Target: a band gap of 0.980 eV for Zn5Te4Se (Cm), within 0.008 eV, reached by adjusting the strain along [001] under uniaxial stress. Each run is a PBEsol calculation in VASP 6.6.1. The available settings are limited to 0, +1, +2 and +3 %.

First, 0 % is tried, giving 1.081 eV. An extreme setting was used first and produced a result above the target. Only one side of the range is left to search. +1 % gave 1.030 eV.

A straight line through the two latest results meets the target at about +2.0 %. The setting +2 % is taken as nearest and gives 0.975 eV. The target is reached within the tolerance, and the search is stopped.